Using tblite with GFN1-xTB, we locate the biaxial strain in the (001) plane at which Si3Ge2Sn (Imm2) reaches a volume per atom of 24.292 Å³ to within 0.020 Å³. The available settings are limited to -1, -0.5, 0, +0.5 and +1 %.

The first run, at 0 %, gives 24.184 Å³. So far the result is too low. From physics, stretching a crystal usually gives it more volume. This points to +1 %, and the run gives 24.396 Å³. From a straight line through the two most recent runs, the target lies at roughly +0.51 %. At +0.5 %, the closest available setting, we find 24.291 Å³. This satisfies the tolerance, and the search concludes.